For ScAl3O6 (R3), the biaxial strain in the (0001) plane giving a band gap of 5.237 eV (within 0.006 eV) is determined by PBEsol calculations in Quantum ESPRESSO. Calculations are available only at -1.5, -1, -0.5 and 0 %.

The first run, at 0 %, gives 5.147 eV. With the value of the first run too low at the extreme setting, the search can proceed in one direction only. It continues with -1 %, giving 5.237 eV. With the target of 5.237 eV met within tolerance, no further run is needed. The search took two runs.